Which pressure gives Co2NiPtSi4 (Pm) a lattice parameter a of 5.216 Å? We accept results within 0.002 Å. The calculations use VASP 6.6.1 with PBE. Only a fixed set of settings can be used. These are 0, 1.5, 3, 4.5 and 6 GPa.

The first run, at 0 GPa, gives 5.224 Å. From physics we know that pressure usually shortens the lattice parameters. The current value is too high, so we move to 1.5 GPa. The result is 5.215 Å. The result lies within the tolerance of the target value. We stop.